Finding the pressure at which the mean nearest-neighbour distance of La2InAgSb4 (P-4m2) is 3.1507 Å, within 0.0040 Å, took several PBE calculations in VASP, which I describe below. I should add that I can only run the calculations at 0, 1.5, 3 and 6 GPa and at nothing in between.

To begin with I tried 0 GPa, which gave 3.1733 Å. Since the value was too high and pressure usually brings the atoms closer together, the sensible next step was 1.5 GPa. It gave 3.1487 Å. Since this lies within the tolerance, the search was complete after two runs. Interpolating between the runs, exactly 3.1507 Å would be reached at about 1.38 GPa.